### Solution sheet: effective electron mass of crystals of two elements

We look for a crystal with an effective electron mass of 0.611 mₑ, allowing 0.020 mₑ. There are 10 candidates, all crystals of two elements. The calculations use r2SCAN+D3(BJ) in GPAW 26.7.0, one candidate at a time. The structures come from an earlier relaxation with r2SCAN.

Earlier calculations give the minimum direct gap of each candidate. The table lists them.

```
candidate       minimum direct gap (eV)
Cu2S (Pn-3m)                      1.665
K3Bi (Fm-3m)                      0.750
BiCl3 (P6_3/m)                    3.629
Ag2S (Pn-3m)                      1.915
Li2S (Pn-3m)                      3.630
Na2S3 (Cmc2_1)                    1.630
Li2S3 (Cmc2_1)                    2.314
K3P (Fm-3m)                       1.530
K3Sb (Fm-3m)                      1.332
Cs2S3 (Cmc2_1)                    1.712
```

Earlier results for crystals of two elements help here. In these, the effective electron mass is mostly larger when the minimum direct gap is larger.

1. Na2S3 is calculated first. Its effective electron mass is 0.516 mₑ.
2. Too low. Next is Ag2S, whose minimum direct gap is larger (1.915 eV). The result is 0.361 mₑ.
3. This is further from the target, not closer. So the minimum direct gap is not the only factor. We go on with the search after Ag2S. Since the result is below the target, we turn to a crystal with a larger minimum direct gap, namely Li2S3 (2.314 eV). It gives 0.623 mₑ.

This crystal matches the target. The search ends.